# Search for a target ionisation energy among films that contain tellurium

Calculations with rev-vdW-DF2 in VASP were used to find which of 8 films that contain tellurium has an ionisation energy of 4.99 eV, within 0.05 eV. We calculated one candidate at a time. All structures were first relaxed with PBE, a method other than the one used here.

Earlier calculations provide the band gap for every candidate. These values are given in the following table.

```
candidate        crystal structure                     film  band gap (eV)
GeTe(11-20)                      –  13 Å, Ge at the surface          0.649
ZnCd2Te3(11-20)               P3m1                    9.2 Å          1.331
LiInTe2(110)                 I-42d                    6.9 Å          1.563
CdGe2Te3(11-20)                  –  13 Å, Cd at the surface          0.420
Ge2SnTe3(11-20)                  –  13 Å, Sn at the surface          0.160
ZnTe(11-20)               wurtzite                    8.7 Å          1.876
Ge2PbTe3(11-20)                  –  13 Å, Pb at the surface          0.447
Si5Te2O8(001)                    –   9 Å, Te at the surface          1.492
```

The search is guided by a trend seen in earlier results for films that contain tellurium. In these, a larger band gap is mostly accompanied by a higher ionisation energy.

1. ZnCd2Te3(11-20) was calculated first and gave an ionisation energy of 5.46 eV.
2. The last result exceeded the target. We therefore moved to a smaller band gap and calculated Ge2PbTe3(11-20) (0.447 eV), obtaining 4.34 eV.
3. With the result below the target, we turned to GeTe(11-20), whose band gap of 0.649 eV is larger. It yielded 4.96 eV.

It is therefore the crystal that was looked for. The search required three runs.